## Finding the share of Ca replaced by Cd at which CaF2 (fluorite) reaches a target longitudinal speed of sound

For CaF2 (fluorite), we look for the share of Ca replaced by Cd that gives a longitudinal speed of sound of 5.49 km/s within 0.07 km/s. Each run is a calculation with r2SCAN in VASP. Runs are available at 0, 25, 50, 75 and 100 % and at no other settings.

The run at 25 % serves as a starting point and gives 6.19 km/s.

Too high so far. To find out which way the value moves, we try 50 % and obtain 5.70 km/s.

The result approached the target but did not reach it. The next run, at 75 %, gives 5.33 km/s.

No available setting meets the tolerance. The target of 5.49 km/s falls between the results for the neighbouring settings 50 % and 75 %, and the closest result is that of 75 %, namely 5.33 km/s. Linear interpolation between the two places the target at about 64 %.